## Matching a target effective electron mass within crystals that contain lithium

The question is which of 8 crystals that contain lithium has an effective electron mass of 1.470 mₑ, within 0.008 mₑ. The effective electron mass is calculated with TM in VASP, one candidate at a time. Known values of the band gap from earlier calculations are listed for all candidates.

```
candidate	band gap (eV)
Li2SnTe3 (Imm2)	0.6
LiInS2 (R-3m)	1.9
LiInS2 (I-42d)	2.4
LiInO2 (R-3m)	2.4
LiGaC (half-Heusler)	0.9
LiAlC (half-Heusler)	0.7
Li2SiTe3 (Imm2)	0.3
KLiNb2O6 (R3)	3.1
```

The choice of candidates relies on earlier results for crystals that contain lithium. There, the effective electron mass mostly rises with the band gap. Those with a larger band gap mostly have a larger effective electron mass.

The search starts with LiInS2 (I-42d). The calculated effective electron mass is 0.306 mₑ.

The last result is too low. A crystal with a larger band gap is next. This is KLiNb2O6, with a band gap of 3.1 eV. It gives 1.468 mₑ.

This crystal matches the target of 1.470 mₑ. The search is complete after two runs.